# Finding the biaxial strain in the (001) plane that gives Al2GaAsP2 (Cm) the wanted band gap

I want to know at what biaxial strain in the (001) plane the band gap of Al2GaAsP2 (Cm) comes to 2.022 eV, within 0.020 eV, and I determine this from HSE06@PBE calculations run in GPAW 26.7.0. I did not relax the structures in this step. They had been relaxed with PBE beforehand. I can run the calculation at 0, +1, +2 and +3 % and at no other setting.

At 0 % the result is 2.285 eV. The first run was at the end of the setting range, and its value was too high. With only one direction left, I moved to +2 %, which gave 2.029 eV. This value is acceptable, and I stopped the search.